## The biaxial strain in the (010) plane needed for a given density of NbWSi4 (Amm2)

At which biaxial strain in the (010) plane does the density of NbWSi4 (Amm2) reach 7.50 g/cm³, within 0.02 g/cm³? Calculations with PBE in CP2K answer the question. Calculations are available only at -1.2, 0, +1.2 and +2.4 %.

The calculation at 0 %, the first in the series, gives 7.43 g/cm³.
The value found up to this point is too low. Stretching a crystal usually lowers its density, so the search moves to −1.2 %, where the result is 7.54 g/cm³.
No available setting meets the target of 7.50 g/cm³. Its value lies between the results for the neighbouring settings −1.2 % and 0 %, but both miss the tolerance. The nearest is −1.2 %, at 7.54 g/cm³, and a linear interpolation places the target at about −0.8 %.